Sought: a crystal among 10 crystals that contain germanium whose effective electron mass is 0.472 mₑ, within 0.020 mₑ. The effective electron mass is obtained with PBE in GPAW, for one candidate at a time.

The following table lists the candidates together with their minimum direct gap, taken from earlier calculations.

| candidate | minimum direct gap (eV) |
|---|---|
| Si4GePbN8 (F-43m) | 1.84 |
| GeTe (rock salt) | 0.35 |
| Sc2GeS4 (I-4m2) | 1.04 |
| Si7Ge3 (Imm2) | 0.86 |
| SiGe3O8 (C2) | 3.62 |
| GeSnO3 (C2/c) | 1.58 |
| In2GeSnO7 (Cm) | 1.63 |
| Zr3GeO8 (Immm) | 2.07 |
| Mg4SiGe2SnN8 (P1) | 2.49 |
| SiGe4PbN8 (C2/m) | 0.43 |

The choice was guided by earlier results for crystals that contain germanium, in which the effective electron mass is mostly larger where the minimum direct gap is larger.

Zr3GeO8 is calculated first. An effective electron mass of 0.660 mₑ is obtained. A crystal with a smaller minimum direct gap is required, as the last value is too high. Sc2GeS4, whose minimum direct gap is 1.04 eV, yields 0.479 mₑ. The target 0.472 mₑ is thereby met, so this crystal was taken as the one looked for.